## Crystals of space group P4/mmm with a given Debye temperature

The search seeks, among 12 crystals of space group P4/mmm, one with a Debye temperature of 269.1 K to within 20.0 K, calculating each candidate in turn with r2SCAN in VASP. For each candidate, the volume per atom from earlier calculations is as follows.

| candidate | volume per atom (Å³) |
|---|---|
| ThSc | 28.6 |
| Sc3InN4 | 11.8 |
| Li6BiAs | 16.6 |
| Pb2TeS | 31.1 |
| AgInTe2 | 27.3 |
| TaVC2 | 10.2 |
| NiSi | 10.9 |
| MnIn2 | 22.8 |
| Sn3PbSeS3 | 25.8 |
| Sn2TeS | 28.8 |
| Ge2TeS | 23.4 |
| NaLaAsI | 31.4 |

In earlier results for crystals of space group P4/mmm, those with a larger volume per atom mostly showed a lower Debye temperature. Candidates are chosen with this in mind.

Calculation begins with AgInTe2, whose Debye temperature is 202.5 K. Too low, so the search turns to a smaller volume per atom, choosing Sn3PbSeS3 (25.8 Å³), which gives 258.2 K. This crystal is therefore the one sought, and the search ends.